Using GPAW with r2SCAN, we calculate the ionisation energy of 12 films with (110) faces, one at a time, until one reaches 5.898 eV within 0.200 eV. Earlier calculations provide the following band gaps for the candidates.

| candidate | crystal structure | film | band gap (eV) |
|---|---|---|---|
| InAgSe2(110) | I-42d | 6.4 Å | 1.72 |
| CuSi2N3(110) | Cmc2_1 | 9.5 Å | 2.38 |
| ZnSnAs2(110) | I-42d | 4.1 Å | 1.15 |
| GeO2(110) | I-42d | 5.4 Å | 2.99 |
| SnSe(110) | rock salt | 8.4 Å | 0.94 |
| Mg2Ge(110) | antifluorite | 13.5 Å | 0.65 |
| BeS(110) | zinc blende | 20.7 Å | 3.35 |
| LiMgAs(110) | half-Heusler | 8.8 Å | 1.98 |
| AlSb(110) | zinc blende | 8.7 Å | 1.05 |
| YN(110) | rock salt | 6.9 Å | 1.23 |
| BSb(110) | zinc blende | 7.4 Å | 0.38 |
| Rb2SiF6(110) | Fm-3m | 12.2 Å | 7.67 |

For films with (110) faces, earlier results suggest that the ionisation energy is mostly higher where the band gap is larger, and the search follows this trend. Our first calculation, for YN(110), yields 2.910 eV. Since the value falls short, we try BeS(110), whose band gap is larger at 3.35 eV. It gives 6.731 eV. The last two results point, on a straight line, to a band gap of about 2.89 eV. The nearest remaining crystal is GeO2(110), with 2.99 eV, giving 8.355 eV. The result for GeO2(110) moved away from the target, against the rule of thumb, so the band gap is not all that counts. We continue the search. To bring the value down, the search moves to a smaller band gap and takes InAgSe2(110) (1.72 eV), which gives 5.891 eV. That matches the target of 5.898 eV, so this is the crystal sought.